Among 16 crystals of three elements, one with a minimum direct gap of 1.198 eV, within 0.100 eV, is sought. Candidates are calculated one at a time with PBEsol in CP2K 2026.2.

The table lists the mean nearest-neighbour distance for each candidate, taken from earlier calculations.

| candidate | structure | mean nearest-neighbour distance (Å) |
|---|---|---|
| B2TeS2 | I4_1md | 2.004 |
| MgZnS2 | P-4m2 | 2.371 |
| SrZrO3 | Amm2 | 2.175 |
| Sr4Ti3O10 | I4/mmm | 2.108 |
| HfGeO4 | P-42_1m | 1.953 |
| Si5Ge6Sn | P-4m2 | 2.450 |
| Sr3PCl3 | Pm-3m | 2.988 |
| AlInS3 | P6_3/mmc | 2.424 |
| Si5GeN8 | R-3m | 1.828 |
| Zr3TiS8 | I-42m | 2.432 |
| ZrHfO4 | I4_1/a | 2.052 |
| LaVO4 | I4_1/amd | 1.842 |
| BaMg2As2 | P-3m1 | 2.847 |
| YScO3 | P3m1 | 2.154 |
| HfSiO4 | P-3m1 | 1.740 |
| BaCaS2 | R-3m | 2.952 |

Earlier results for crystals of three elements link mean nearest-neighbour distance and minimum direct gap: where the mean nearest-neighbour distance is larger, the minimum direct gap is mostly smaller. This rule guides the search. Calculated first, HfSiO4 gives a minimum direct gap of 4.222 eV. That lies above the target. Choosing a larger mean nearest-neighbour distance leads to BaMg2As2, at 2.847 Å, which gives 1.198 eV. Its result matches the target of 1.198 eV within the tolerance, and the search stops after two runs.